## Screening films that contain indium for a target electron affinity

The task is to find which of 11 films that contain indium has an electron affinity of 4.618 eV, within 0.060 eV. We shall calculate the electron affinity with r2SCAN in GPAW, taking one candidate after another. The table below lists the band gap of each candidate, taken from earlier calculations.

```
candidate	crystal structure	film	band gap (eV)
AlInSbP(11-20)	R3m	8.6 Å	1.40
InI(001)	Cmcm	7.0 Å	2.19
In3SbAsP(010)	Cm	4.4 Å	1.77
GaInS3(100)	C2/m	8.0 Å	1.95
KInS2(11-20)	R-3m	7.8 Å	2.94
AlIn2SbAs2(11-20)	P3m1	4.3 Å	1.82
GaInAs2(11-20)	R3m	4.2 Å	1.93
Al2InSb2As(010)	Cm	6.6 Å	0.45
AlGaInAs3(010)	Imm2	8.2 Å	1.33
InHO2(100)	Pmn2_1	5.0 Å	1.95
ZnIn2Se4(101)	I-42m	15.3 Å	1.31
```

In earlier results for films that contain indium, the band gap and the electron affinity mostly move in opposite directions, with a larger band gap going with a smaller electron affinity. This tells us which candidate to pick.

We begin with In3SbAsP(010), which gives an electron affinity of 3.527 eV.

We are below the target, so we go to ZnIn2Se4(101), whose band gap is smaller at 1.31 eV. This gives 4.746 eV.

The last two results define a straight line that reaches the target at a band gap of about 1.36 eV. AlGaInAs3(010), with 1.33 eV, is the closest of the remaining crystals, and it gives 3.943 eV.

Let us take stock after three runs. The results and the rule we followed both point to band gap between 1.31 eV and 1.33 eV for the crystal we are looking for. Unfortunately, no untried candidate lies in that window, and so we stop. For the record, ZnIn2Se4(101) came closest, with 4.746 eV.